Search for a target elastic constant C33 among crystals that contain silicon

Which of 15 crystals that contain silicon has an elastic constant C33 of 407.5 GPa, within 10.0 GPa? The elastic constant C33 is calculated for one candidate at a time with MACE-MPA-0 in MACE.

The volume per atom of each candidate, known from earlier calculations, is listed below.

```
candidate    structure  volume per atom (Å³)
Si2Ge2SnC         P3m1                19.942
Ba2HfSi2O8        P4bm                15.764
Co3Pd3Si2Ge        P-6                12.933
W2Si3Ge         I4_1md                13.920
Si4SnC5            I-4                11.521
V2Ni6Si3Ge        P3m1                11.754
Zr2SiN3          P-3m1                10.925
ThSiO4        I4_1/amd                13.777
Ni2IrSi6        I4/mmm                14.163
CdSiSeC           P3m1                19.879
CoPdRu2Si8         R3m                14.897
LaNbSiGeO8       I-4m2                12.814
CoNi3SiGe         P3m1                11.274
Ga2CuSiN4        P-6m2                10.481
Si3C13            P3m1                 7.443
```

Among crystals that contain silicon, a larger volume per atom has mostly gone with a lower elastic constant C33 in earlier results. The choice of candidates follows this rule.

1. For V2Ni6Si3Ge, the first candidate, the elastic constant C33 comes out as 208.2 GPa.
2. To raise the result, Ga2CuSiN4, with a smaller volume per atom of 10.481 Å³, is calculated next: 220.8 GPa.
3. Since the value is too low, Si3C13 follows, with its smaller volume per atom of 7.443 Å³. The result is 405.8 GPa.

This crystal meets the criterion, and the search concludes after three runs.